Out of 8 crystals of two elements, we want one whose density comes to 13.7 g/cm³, with a tolerance of 0.4 g/cm³. The density is computed with PBE in the unnamed code, one candidate after another. The following table gives the known mean atomic mass for each candidate.

```
candidate  structure  mean atomic mass (u)
NaCl           P-62m                  29.2
Ta2H3           R-3c                  73.0
AlP3            R-3c                  30.0
ZrTa3         I4/mmm                 158.5
CdF3            Pmmn                  42.4
Zr3Ti         I4/mmm                  80.4
Zn2O3          Fd-3m                  35.8
CaS3            Pmmm                  34.1
```

We can use a trend from earlier results here. For crystals of two elements, those with a higher mean atomic mass mostly also have a higher density.

Our first candidate, NaCl, gives a density of 2.0 g/cm³.

Too low. We pick ZrTa3, whose mean atomic mass is higher at 158.5 u, and obtain 13.5 g/cm³.

This is the one we were looking for, found after two runs.